At what strain along [11-20] under uniaxial stress does the band gap of MnBi2Te4 (R-3m) reach 0.283 eV, to within 0.008 eV? We answer this with calculations using LDA in CP2K 2026.2. We did not relax the structures with the same method: that step had already been done with PBE+D3(BJ). We can carry out runs at 0, +1.5, +3 and +4.5 % and at no other settings.

Our first calculation is made at 0 %. It gives 0.307 eV. Starting at an end of the range gave a value that was too high. That leaves a single direction to search in, and the next choice is +1.5 %. It yields 0.266 eV. Here the search cannot succeed. The target of 0.283 eV falls between the results for the adjacent settings 0 % and +1.5 %, and neither is within the tolerance. The nearer result belongs to +1.5 % and is 0.266 eV. A straight-line estimate puts the target at about +0.9 %.